Finding the pressure at which Zr5CuPb3 (P6_3/mcm) reaches a wanted lattice parameter a

This search targets a lattice parameter a of 8.7956 Å (within 0.0020 Å) for Zr5CuPb3 (P6_3/mcm), varying the pressure. All runs use MACE-MPA-0 in MACE 0.3.16. Runs can be performed at 0, 0.5, 1 and 2 GPa, but not at any intermediate setting.

Our first run is at 2 GPa and gives 8.7738 Å. Because pressure usually shortens the lattice parameters, a value that is too low points toward 1 GPa. That run gives 8.7942 Å. This is within the tolerance, so the search ends here after two runs.